Finding the biaxial strain in the (0001) plane at which HfMoCN (P3m1) reaches a target mean nearest-neighbour distance

Find the biaxial strain in the (0001) plane at which HfMoCN (P3m1) has a mean nearest-neighbour distance of 2.196 Å, within 0.002 Å. The runs use PBEsol in Quantum ESPRESSO 7.5. The available settings are limited to -1.5, 0, +1.5 and +3 %.

We begin at 0 % and obtain 2.181 Å.

With the value too low and given that stretching a crystal usually moves its atoms apart, the search moves to +1.5 %. Result: 2.196 Å.

The result meets the target 2.196 Å within the tolerance, so no further run is needed.